**Screening crystals that contain magnesium for a target band gap**

Which of 9 crystals that contain magnesium has a band gap of 4.47 eV, within 0.07 eV? To find out, the band gap is calculated with PBE+U in SIESTA, one candidate at a time. Previous calculations supply the starting point here, namely the mean nearest-neighbour distance of each candidate:

```
candidate         structure  mean nearest-neighbour distance (Å)
Mg2CrMoO8              Amm2                               1.7759
MgO               rock salt                               2.1402
Mg2TiGeO6                R3                               1.9427
MgTiO3                  R-3                               1.9431
MgSeO4                 Cmcm                               1.7736
MgTiO3                  R3c                               1.9385
Mg2CrWO8               Amm2                               1.7789
Mg2TiO4              spinel                               1.9464
CsMgF3     cubic perovskite                               2.2952
```

Earlier results for crystals that contain magnesium offer a useful guide: among them, a larger mean nearest-neighbour distance mostly goes with a larger band gap. That pattern shapes the choice of which candidate to try.

To start with, MgSeO4 is calculated and gives 2.21 eV.

The result falls short, which calls for a crystal with a larger mean nearest-neighbour distance. The choice falls on Mg2TiO4, at 1.9464 Å, and the calculation gives 4.47 eV.

The search ends with Mg2TiO4, which gives 4.47 eV, close enough to 4.47 eV, after two runs in all.